Which share of Si replaced by Bi gives Si (Pm-3m) a density of 2.75 g/cm³, to a tolerance of 0.30 g/cm³? Runs with PET-OMat-S in UPET settle the question. Calculations are available at the following settings only: 0, 25, 62.5, 87.5 and 100 %.

At 62.5 %, the starting point, the result is 8.31 g/cm³. With the value too high and only one run available, the direction is unknown, and a second run at 100 % returns 9.83 g/cm³.

The change moved away from the target, and 25 %, in the opposite direction, is tried next, giving 5.73 g/cm³. The change was in the right direction but too small, and 0 %, further along, is tried next, giving 2.89 g/cm³. That result lies within the tolerance, and the search is complete.